The question is at which strain along [0001] under uniaxial stress the band gap of BN (wurtzite) reaches 5.218 eV, within 0.002 eV. I answered it with PBE calculations in Quantum ESPRESSO 7.5. Before these calculations, the geometries had already been relaxed with PBEsol. Keep in mind that I can only compute at -1, 0, +1 and +2 %.

First I tried 0 %. That gives 5.254 eV. The value is above the target, and with a single point I can't tell the direction, so I tried -1 % next, which gives 5.295 eV.

A straight line through the last two runs reaches the target at about +0.9 %. The nearest setting I can use is +1 %, which gives 5.226 eV. That moves toward the target but falls short, so I pushed on to +2 %. The result is 5.214 eV. The target of 5.218 eV lies between the results for +1 % and +2 %, which are neighbouring settings, but neither result is within the tolerance. The closer one is +2 %, with 5.214 eV. A straight line between the two results reaches the target at about +1.7 %.